**Finding the strain along [0001] under uniaxial stress that gives Zr3Ti4N7 (R3m) a chosen density**

We want the strain along [0001] under uniaxial stress at which Zr3Ti4N7 (R3m) has a density of 6.16 g/cm³, within 0.01 g/cm³. To find it, runs are made with PBE in VASP. Only the settings -1.5, 0, +1.5 and +3 % are available for calculation.

At 0 %, the starting point, the result is 6.24 g/cm³. As things stand the result is too high. We know that stretching a crystal usually lowers its density, and this points towards +1.5 %. That setting gives 6.20 g/cm³.

The last two points, joined by a straight line, reach the target at about +3.0 %. The closest available setting, +3 %, gives 6.16 g/cm³. At +3 %, with 6.16 g/cm³, the target of 6.16 g/cm³ is met. This took three runs.

The table below lists every run described above, in the order in which it was carried out.

```json
[
  {"strain (%)": 0, "density (g/cm³)": 6.24},
  {"strain (%)": 1.5, "density (g/cm³)": 6.20},
  {"strain (%)": 3, "density (g/cm³)": 6.16}
]
```